This search looks for a formation energy of -0.8179 eV/atom, within 0.0700 eV/atom, among 13 crystals that contain indium, calculating one candidate at a time with r2SCAN+D3(BJ) in the unnamed code.

Earlier calculations give the volume per atom of each candidate:

| candidate | structure | volume per atom (Å³) |
|---|---|---|
| Al2In2As3N | Amm2 | 21.45 |
| ScInN2 | R-3m | 11.86 |
| In4TeSeS2 | P3m1 | 29.40 |
| Ga3InTe4 | P3m1 | 31.67 |
| In2CdSiO6 | P-6m2 | 12.53 |
| InAuF4 | Cmmm | 16.75 |
| YSc2InN4 | P2/m | 12.38 |
| AlGa2In3Sb6 | C2 | 31.52 |
| ZnAlInO4 | R3m | 11.08 |
| In2GeTe | I-42d | 32.25 |
| AlInS2O | C2 | 16.08 |
| Ga3InSe4 | P3m1 | 25.68 |
| Ga3InS4 | P3m1 | 22.63 |

In earlier results for crystals that contain indium, those with a larger volume per atom mostly have a higher formation energy. The choice of candidate follows this trend.

The search starts with In2CdSiO6, which gives -1.7444 eV/atom. The value falls short of the target, which points to a larger volume per atom. Ga3InS4, with 22.63 Å³, gives -0.7936 eV/atom. The search ends here. This crystal meets the target of -0.8179 eV/atom.